# A search among crystals that contain iron for a wanted net spin moment per atom

The question is this. Which of 11 crystals that contain iron has a net spin moment per atom of 0.4 μB, within 0.1 μB? The net spin moment per atom is calculated for one candidate at a time, with LDA in Elk. Each structure had first been relaxed with a different method, PBEsol. For each candidate, the density of states near the Fermi level has already been calculated. We collect these values here.

| candidate | structure | DOS within 0.2 eV of the Fermi level (states/eV per atom) |
|---|---|---|
| AlFe | CsCl type | 1.09 |
| FeNi | CsCl type | 2.11 |
| FeO | rock salt | 0.75 |
| Fe3Ni | Cu3Au type | 2.05 |
| Fe3Pd | Cu3Au type | 1.23 |
| FePd | CsCl type | 1.54 |
| GaFe2Au | Heusler | 1.01 |
| VFe | CsCl type | 1.48 |
| GaFeCo2 | Heusler | 0.38 |
| FeSe | NiAs type | 1.14 |
| InFe3C | Pm-3m | 1.54 |

For crystals that contain iron, earlier results indicate that the density of states near the Fermi level and the net spin moment per atom tend to move in opposite directions. This informs which candidate to try.

The first candidate is InFe3C. Its net spin moment per atom comes out as 0.0 μB. The result lies below the target. We therefore turn to a crystal with a lower density of states near the Fermi level: Fe3Pd, at 1.23 states/eV per atom. Its value is 2.0 μB. A linear estimate from the last two results points to a density of states near the Fermi level near 1.48 states/eV per atom. The closest candidate left is VFe, with 1.48 states/eV per atom. Its value is 0.3 μB. The search is complete after three runs. This is the crystal sought.